## A crystal with the wanted minimum direct gap, picked from crystals of three elements

Goal: find which of 8 crystals of three elements has a minimum direct gap of 0.56 eV, within 0.10 eV. We calculate the minimum direct gap one candidate at a time with r2SCAN+D3(BJ) in the unnamed plane-wave code.

Each candidate's formation energy is known from previous calculations and listed below.

```
candidate  structure  formation energy (eV/atom)
Au5HBr4       I4/mmm                       -0.02
B2PN           P-6m2                        0.13
AlAuF4          Cmmm                       -2.57
B2AsN           Amm2                        0.07
Ga7As6P           R3                       -0.46
BeSnP2         I-42d                       -0.29
ZnGeO3           R-3                       -1.79
KYS2            R-3m                       -2.29
```

The choice is guided by earlier results for crystals of three elements, where a higher formation energy mostly came with a smaller minimum direct gap. Run 1 is KYS2, and the minimum direct gap comes out as 3.41 eV. The last result is above the target, so the search moves to a higher formation energy. B2PN, with 0.13 eV/atom, gives 0.56 eV. This one fits 0.56 eV within the tolerance, so the search ends here after two runs.